For HfTiGe2 (Pmma), we search for the strain along [001] under uniaxial stress that gives a density of 9.11 g/cm³ within 0.01 g/cm³. The calculations use PET-MAD-S 1.6 in UPET. Calculations are possible at -3.6, -2.4, -1.2 and 0 % and at no intermediate or further settings.

The search begins at 0 %, where the result is 8.98 g/cm³. So far the result is too low, and stretching a crystal usually lowers its density. The search therefore continues with −2.4 % and obtains 9.10 g/cm³. With this value inside the tolerance, no further run is needed.